The target is a maximum atomic spin moment of 0.554 μB for Cs2CuF6 (Fm-3m), within 0.004 μB. The setting to vary is biaxial strain in the (001) plane. Each run uses rSCAN in GPAW. The structures came from an earlier relaxation. That relaxation used PBEsol. The settings at which a calculation may be performed are restricted to -4.5, -3, -1.5 and 0 %.

The first run is at 0 %. It gives 0.597 μB. An end setting was tried first, and the value was too high. The remaining settings all lie on one side of it. Next comes -1.5 %, which gives 0.553 μB.

The target is 0.554 μB, and this is within the tolerance. We stop here. For exactly 0.554 μB, interpolation between the runs gives about -1.47 %.